Which of 8 crystals that contain molybdenum has a Fermi velocity of 2.8 ×10⁵ m/s, within 0.1 ×10⁵ m/s? The Fermi velocity is calculated with PBEsol in GPAW, one candidate at a time. For guidance, the known mean atomic mass of each candidate appears in the following table.

\begin{tabular}{lrr}
\hline
candidate & structure & mean atomic mass (u) \\
\hline
TaMoCN & P-6m2 & 75.73 \\
CoNi2Mo & F-43m & 68.07 \\
CoRuWMo & Pmmm & 109.95 \\
Ti2CoMo & P4/mmm & 62.65 \\
TaMoN2 & P4/mmm & 76.23 \\
PtMo & CsCl type & 145.52 \\
Al2Mo & antifluorite & 49.97 \\
AlMo3 & R-3m & 78.71 \\
\hline
\end{tabular}

For crystals that contain molybdenum, a higher mean atomic mass has mostly gone with a higher Fermi velocity in earlier results. The choice is guided by that.

For CoRuWMo, the first candidate, the Fermi velocity is 5.1 ×10⁵ m/s. That is too high, so a crystal with a lower mean atomic mass is next: Ti2CoMo, whose mean atomic mass is 62.65 u. It gives 2.8 ×10⁵ m/s. With a result matching 2.8 ×10⁵ m/s, this crystal is the one looked for. It took two runs.